The target is a volume per atom of 13.917 Å³ for BaSnO3 (cubic perovskite). A deviation of up to 0.040 Å³ is acceptable. We change the share of Ba replaced by Sr and calculate with SevenNet-l3i5 in SevenNet. Keep in mind that only a few settings are available. They are 0, 25, 75 and 100 %.

First we try 75 %. We obtain 14.095 Å³.
This value is too high. One run does not tell us which way to go. So we make a second run at 100 %, which gives 13.901 Å³.
This result is within the tolerance. No more runs are needed.